### Finding the strain along [11-20] under uniaxial stress that gives LaY2ScO6 (R3) a target transverse strain

Search for LaY2ScO6 (R3): at what strain along [11-20] under uniaxial stress is the transverse strain equal to 0.7 %, within 0.1 %? Each run is a PBE calculation in Quantum ESPRESSO. Runs are available only at -2, -1, +1 and +2 %.

The search starts at +1 %. The result is -0.3 %. So far the value is too low. The search moves to -1 % because a crystal that is stretched in one direction usually shrinks across it. Result: 0.4 %. The last two runs, joined by a straight line, point to about -1.9 %. The closest available setting is -2 %, which gives 0.7 %. That is close enough to 0.7 %. Search done after three runs.

Runs, in the order made:

| strain (%) | transverse strain (%) |
|---|---|
| 1 | -0.3 |
| -1 | 0.4 |
| -2 | 0.7 |